The question is at which share of S replaced by Se the lattice parameter b of Zn2CdHgS4 (Pm) reaches 4.10 Å, within 0.01 Å. Calculations with MACE-MPA-0+D3(BJ) in MACE answer it. The set of accessible settings is limited to 0, 25, 50, 75 and 100 %.

At 25 %, the first run gives 4.00 Å.
This is below the target. A second point is needed to see the trend. It is taken at 50 % and gives 4.06 Å.
A linear estimate from the last two runs gives about 67 %. The closest setting available is 75 %. The run there gives 4.10 Å.
This value is within the tolerance around the target of 4.10 Å. The search is complete after three runs.

The following table gives every run described so far. The rows follow the order in which the runs were made.

\begin{tabular}{lr}
\hline
share replaced (\%) & b (Å) \\
\hline
25 & 4.00 \\
50 & 4.06 \\
75 & 4.10 \\
\hline
\end{tabular}